### Tuning the lattice parameter c of TeBr2 (rutile) by pressure

The target is a lattice parameter c of 3.6273 Å for TeBr2 (rutile), to within 0.0100 Å. The setting varied is pressure, and each run uses r2SCAN+D3(BJ) in VASP 6.6.1. Of all possible settings, only 0, 1, 2 and 4 GPa are covered by calculations.

Starting at 0 GPa yields 3.8584 Å. So far the result is too high, and pressure usually shortens the lattice parameters. The search therefore moves to 2 GPa, which gives 3.7318 Å. On a straight line through the previous two results the target falls at about 3.7 GPa. Running at 4 GPa, the nearest setting, gives 3.6328 Å. That result meets the target of 3.6273 Å within the tolerance, so no further runs are needed.

The table below gives every run in the sequence in which it was performed.

| pressure (GPa) | c (Å) |
|---|---|
| 0 | 3.8584 |
| 2 | 3.7318 |
| 4 | 3.6328 |